Which of 11 single layers has a minimum direct gap of 1.5 eV, within 0.1 eV? The minimum direct gap is calculated with rev-vdW-DF2 in VASP 6.6.1, one candidate at a time. Earlier calculations already give the mean nearest-neighbour distance of each candidate:

```
candidate,mean nearest-neighbour distance (Å)
Cd3Br4Cl2,2.7251
Ge2PBr,2.4998
ZrSn2Se3S3,2.6082
YbGePI,2.7632
Pb4Te2SeS,2.9388
ZnPS3,2.1478
WMoSe4,2.5376
CdSn5O6,2.1855
Sc4Te5Se,2.8004
ZrI2,2.9333
Hg2MoO4,1.9170
```

For single layers, earlier data suggest the mean nearest-neighbour distance and the minimum direct gap mostly move in opposite directions: a larger mean nearest-neighbour distance usually means a smaller minimum direct gap. This steers the search.

The first candidate is Sc4Te5Se, with a minimum direct gap of 0.5 eV. That is too low, so a crystal with a smaller mean nearest-neighbour distance is next: Ge2PBr, whose mean nearest-neighbour distance is 2.4998 Å. It gives 1.2 eV. The result is below the target. Moving to a smaller mean nearest-neighbour distance, we try CdSn5O6 (2.1855 Å), which gives 1.5 eV. This crystal meets the target, so the search is done.